# Screening crystals of four elements for a wanted effective hole mass

Search over 12 crystals of four elements for an effective hole mass of 2.143 mₑ within 0.080 mₑ. Method: rev-vdW-DF2 in VASP, one candidate per run. Known band gaps of the candidates, from earlier calculations:

```
candidate	structure	band gap (eV)
MgSnP2S6	C2	1.60
ZrPtSnSe6	R3	0.39
Ge2SbAsS5	P3m1	0.50
La2BeSb2Te	P-6m2	0.51
CuBiNF	P3m1	0.49
WMo3Te2Se6	P3m1	0.68
GeSnBi4Te8	C2/m	0.40
Sn2SbS2Cl3	Cmc2_1	0.82
GeSnTeS	R3m	0.36
NbSn2SbO6	Amm2	1.22
SrSnI2Br2	R3m	1.97
AgBiNCl	R3m	0.74
```

In earlier results for crystals of four elements, band gaps and effective hole masses mostly rise together, a larger band gap going with a larger effective hole mass. This guides the choice.

La2BeSb2Te comes first and yields 0.439 mₑ. The result is too low. MgSnP2S6, with the larger band gap of 1.60 eV, follows and gives 0.952 mₑ. Too low. Next is SrSnI2Br2, whose band gap is larger (1.97 eV). Result: 2.132 mₑ. SrSnI2Br2 gives 2.132 mₑ and meets the target. Total: three runs.